For Ge2N2O (Cc), we look for the strain along [010] under uniaxial stress that brings the minimum direct gap to 2.627 eV, within 0.004 eV. Each setting is calculated with optB86b-vdW, using VASP. All structures used here come from an earlier relaxation with PBEsol. The calculations are limited to -0.5, 0, +0.5 and +1 %, and no other settings are possible.

The first run, at 0 %, gives 2.682 eV. Too high. One run alone does not tell which way to move, so a second run follows at +1 %, giving 2.628 eV. The result falls within the tolerance. No further runs are needed.